Surface energy across films that contain zinc: locating a wanted value

We look for a crystal among 10 films that contain zinc with a surface energy of 0.654 J/m², to within 0.020 J/m². Each candidate is calculated separately, using PET-MAD-S 1.6+D3(BJ) in UPET. The table below lists the mean nearest-neighbour distance of every candidate, as known from earlier calculations.

```
candidate           crystal structure    film  mean nearest-neighbour distance (Å)
Li3Zn2SbO6(010)                  C2/m  13.4 Å                               2.0079
Zn4TeSeS2(010)                     Cm   6.1 Å                               2.3346
Sr4MgZnN4(100)                   Cmmm   8.1 Å                               2.1547
ZnHgTeSe(11-20)                   R3m   6.6 Å                               2.5392
ZnSnAsP(010)                       Cc   4.1 Å                               2.3896
ZnCd2Te3(11-20)                  P3m1   6.8 Å                               2.6921
Zn2CdS3(100)                    I-4m2   5.9 Å                               2.3213
Zn2Cd3Te3S2(11-20)                R3m   8.5 Å                               2.5241
ZnSe(11-20)                  wurtzite   6.1 Å                               2.3900
Zn3SeS2(100)                     Imm2   9.6 Å                               2.3022
```

The search is guided by a trend seen in earlier results for films that contain zinc. Those with a larger mean nearest-neighbour distance mostly have a lower surface energy. The first candidate is Sr4MgZnN4(100), and its surface energy comes out as 0.685 J/m². That is too high, so the next candidate has a larger mean nearest-neighbour distance: Zn3SeS2(100), with 2.3022 Å. It gives 0.658 J/m². This crystal therefore meets the target of 0.654 J/m², and the search is complete after two runs.